Which of these 16 crystals of space group Pm-3m reaches a Young's modulus of 75.9 GPa, within 10.0 GPa? Candidates are calculated singly with optB88-vdW in CP2K.

Start from mean nearest-neighbour distance, known for each candidate from earlier calculations.

| candidate | mean nearest-neighbour distance (Å) |
|---|---|
| Cd3PbSe4 | 2.952 |
| LaB6 | 1.861 |
| SnPb3Te4 | 3.298 |
| Na4ClF3 | 2.503 |
| Rb4IBr3 | 3.511 |
| LaSc3As4 | 2.862 |
| Cd4Te3S | 3.014 |
| CdPb3Se4 | 3.087 |
| CsRb3H4 | 3.039 |
| SrB6 | 1.892 |
| Ti3AuC | 2.261 |
| BaB6 | 1.955 |
| YB6 | 1.821 |
| La4PTe3 | 3.205 |
| Rb4I3Br | 3.622 |
| Cs3RbH4 | 3.134 |

Use the trend found earlier for crystals of space group Pm-3m: a larger mean nearest-neighbour distance mostly means a lower Young's modulus.

We start with Rb4IBr3: 18.2 GPa. This is too low, so a crystal with a smaller mean nearest-neighbour distance comes next: La4PTe3, with a mean nearest-neighbour distance of 3.205 Å. It gives 73.2 GPa. Its value matches 75.9 GPa within the tolerance, so this is the crystal looked for.